**Search over biaxial strain in the (100) plane for a target in-plane stress of HfSiO4 (Cmmm)**

Runs with PBE in VASP were carried out on HfSiO4 (Cmmm) to find the biaxial strain in the (100) plane that gives an in-plane stress of -5.923 GPa, within 1.000 GPa. For this question, results can be obtained at -2.4, -1.2, +1.2 and +2.4 % only.

A first run was made at +2.4 %, giving 10.581 GPa.

Because more stretching needs more tensile stress, a value that is too high indicates on which side the next setting should lie. The run is therefore made with +1.2 %. It gives 5.620 GPa.

A straight line through the last two runs reaches the target at about -1.6 %. The nearest available setting, -1.2 %, was run next and gave -6.376 GPa.

The result lies within the tolerance of the target, and no further runs are made. In total, three runs were required.

The table below lists every run described above, in chronological order.

| strain (%) | in-plane stress (GPa) |
|---|---|
| 2.4 | 10.581 |
| 1.2 | 5.620 |
| -1.2 | -6.376 |